# Search for a target Young's modulus among crystals that contain strontium

The aim is to find which of 11 crystals that contain strontium has a Young's modulus of 202.2 GPa, within 7.0 GPa. The Young's modulus is calculated for one candidate at a time with MACE-MPA-0 in MACE.

For each candidate, the formation energy has been determined in earlier calculations:

```
candidate                  formation energy (eV/atom)
BaSrHf2O6 (Cmmm)                                -3.52
Sr6Li2SbAsO12 (R-3)                             -2.51
BaSrMg4Bi4 (P-3m1)                              -0.60
Sr3TaNb2O9 (P-3m1)                              -2.96
BaSrZrGeO6 (F-43m)                              -2.88
SrZrO3 (Pnma)                                   -3.41
BaSrRuO4 (I4mm)                                 -2.17
SrGeS3 (cubic perovskite)                       -0.77
SrCd2Bi2 (P-3m1)                                -0.39
Sr5TeSe4 (I4/m)                                 -2.00
BaSrZr2O6 (Pmm2)                                -3.37
```

Previous results for crystals that contain strontium show formation energy and Young's modulus varying in opposite directions in most cases, those with a higher formation energy having a lower Young's modulus. This was used to direct the search.

Starting with Sr5TeSe4, the calculated value is 63.8 GPa. This result is too low, so a crystal with a lower formation energy is taken next: BaSrHf2O6, with -3.52 eV/atom. It gives 234.3 GPa. The straight line through the two latest results indicates a formation energy of about -3.23 eV/atom. Among those left, BaSrZr2O6, at -3.37 eV/atom, is nearest. It yields 188.6 GPa. Since the result is too low, SrZrO3 is chosen next for its lower formation energy of -3.41 eV/atom. Its calculated value is 206.7 GPa. This crystal is therefore the one sought.